Of 11 crystals that contain indium, the aim was to identify one with a band gap of 1.3 eV, to within 0.1 eV. The band gap was obtained with LDA in Quantum ESPRESSO 7.5, candidate by candidate. The structures used here had previously been relaxed with PBEsol.

For all candidates, the mean atomic mass had already been established. It is listed below.

| candidate | structure | mean atomic mass (u) |
|---|---|---|
| YScIn2N4 | R-3m | 52 |
| AlIn3AsP3 | P3m1 | 67 |
| ScInSi2O7 | C2/c | 30 |
| In4Sb3As | P-43m | 112 |
| LaIn2SbO6 | P-3m1 | 59 |
| InGeSbTe4 | I-4m2 | 117 |
| Sc2InN3 | Immm | 41 |
| In8As5P3 | R3m | 87 |
| GaIn3O6 | R3 | 51 |
| GaInP2 | P-4m2 | 62 |
| GaInAs2 | R3m | 84 |

For crystals that contain indium, a higher mean atomic mass had mostly coincided with a smaller band gap in earlier results, so candidates were selected with this in mind. For the first candidate, InGeSbTe4, the calculation gave a band gap of 0.0 eV. The result was too low. A candidate with a lower mean atomic mass was therefore chosen, GaInAs2 at 84 u, and it gave 0.0 eV. As the result lay below the target, GaIn3O6 was taken next for its lower mean atomic mass of 51 u, and it gave 1.3 eV. With this result the crystal being looked for had been found, after three runs.